## Search over share of Si replaced by As for a target distance to the site's neighbours in NiSi (Pnma)

Calculations with SevenNet-0 in SevenNet were used to determine at which share of Si replaced by As the distance to the site's neighbours of NiSi (Pnma) comes to 2.4735 Å, within 0.0020 Å. Runs are available at 0, 6.25, 12.5 and 25 % and at no other settings, which means the setting in question can only be one of these.

At 0 %, the first value obtained is 2.4331 Å.

With the first run placed at an extreme setting and its result too low, the remaining choices all lay on one side of it. The search therefore continued with 12.5 %, and the result there was 2.4766 Å.

The runs at 0 % and 12.5 % fall on either side of the target, and a run at 6.25 %, between them, gives 2.4725 Å.

The result is within the tolerance of the target, which concludes the search.